Target: an effective electron mass of 0.67 mₑ (within 0.03 mₑ) among 13 crystals of four elements. Candidates are calculated one at a time with LDA using VASP. The geometries were relaxed with PBE prior to these calculations. The following values of band gap come from earlier calculations on the candidates.

```
candidate             band gap (eV)
HfSiGeO6 (P2)                  4.05
LaYH2O2 (P4/nmm)               2.16
ZrHf2SnO8 (Cm)                 3.51
NbPb2BiO6 (Pmm2)               1.46
Zn2Cd3HgS6 (P3m1)              0.50
Zn2SiSnN4 (Pc)                 1.23
LiInAg6O4 (R-3m)               0.65
ZrSiGeO6 (P2)                  4.22
ScZn4InO7 (P6_3/mmc)           1.16
BaZr2PbO6 (Amm2)               3.32
Cs4Ag2BiSb (Amm2)              0.76
HfAl2PbO6 (R32)                2.26
Na4MgTe2Cl2 (I4/mmm)           0.58
```

Among crystals of four elements, a larger band gap has mostly gone with a larger effective electron mass in earlier results. The choice of the next candidate relies on this, within crystals of four elements only.

ScZn4InO7 comes first and gives 0.20 mₑ.

This is too low, so a crystal with a larger band gap is next: BaZr2PbO6, with 3.32 eV. It gives 0.63 mₑ.

A linear estimate through the last two points gives a band gap of about 3.52 eV, so ZrHf2SnO8, at 3.51 eV, is next. It yields 0.67 mₑ.

This matches the target of 0.67 mₑ within the tolerance, so the crystal is the one looked for.